The aim is to find the pressure at which the mean nearest-neighbour distance of Ta3Nb2Ru3 (R-3m) reaches 2.7265 Å, within 0.0020 Å. Calculations with PW91 in SIESTA 5.4.2 are used. Runs can be made at 0, 3, 6 and 12 GPa and at no other settings.

We start at 0 GPa and obtain 2.7594 Å. The result so far is too high. The search continues on the side indicated by the fact that pressure usually brings the atoms closer together, with 6 GPa giving 2.7414 Å.

A straight line through the two latest results meets the target near 11.0 GPa, so 12 GPa is run next. It gives 2.7257 Å. This lies within the tolerance, and the search is complete.